## Search for a target maximum gap near the Fermi level among palladium-doped crystals

Which of 10 palladium-doped crystals has a maximum gap near the Fermi level of 0.62 eV, within 0.04 eV? The maximum gap near the Fermi level is calculated for one candidate at a time with PBE in VASP 6.6.1. The change in volume per atom of each candidate, known from earlier calculations, is listed below.

```
candidate,crystal structure,defect,change in volume (%)
Li2TaNbO6,R3,"Pd-doped, cell of 40 atoms",2.13
TiO2,Pnma,"Pd-doped, cell of 24 atoms",-4.45
ZrO2,Pnma,"Pd-doped, cell of 24 atoms",-3.88
Li2HfWO6,R3,"Pd-doped, cell of 40 atoms",2.26
HfO2,I4_1/amd,"Pd-doped, cell of 30 atoms",-1.13
RbKPt4Se6,R3m,"Pd-doped, cell of 24 atoms",-0.06
Zr3HfO8,Immm,"Pd-doped, cell of 24 atoms",-1.75
SnO2,I4_1/amd,"Pd-doped, cell of 30 atoms",-1.20
HfTiO4,Pmma,"Pd-doped, cell of 24 atoms",0.77
SiGeO4,Cmmm,"Pd-doped, cell of 24 atoms",1.64
```

For palladium-doped crystals, earlier results indicate that the maximum gap near the Fermi level mostly falls as the change in volume per atom rises: a larger change in volume per atom usually means a smaller maximum gap near the Fermi level. This informs the selection.

The first calculation, of Pd-doped SiGeO4, yields 0.80 eV. The value is too high. Pd-doped Li2HfWO6 is calculated next, because its change in volume per atom of 2.26 % is larger. The result is 0.60 eV. This meets the target of 0.62 eV within the tolerance, so the crystal is the one looked for.